The task is to find the share of Hf replaced by Zr that brings the lattice parameter b of Hf2S (P6_3/mmc) to 5.9654 Å within 0.0050 Å. I use r2SCAN in VASP for each run. I can only carry out calculations at 0, 37.5, 50, 87.5 and 100 % and at no other setting.

I start at 87.5 %, which gives 5.9542 Å. The value is below the target. To learn which direction raises it, I run a second point at 50 % and get 5.9118 Å. A linear estimate from the last two runs puts the target at about 97 %. I use the nearest setting, 100 %, and obtain 5.9668 Å. With this I have met the target of 5.9654 Å after three runs.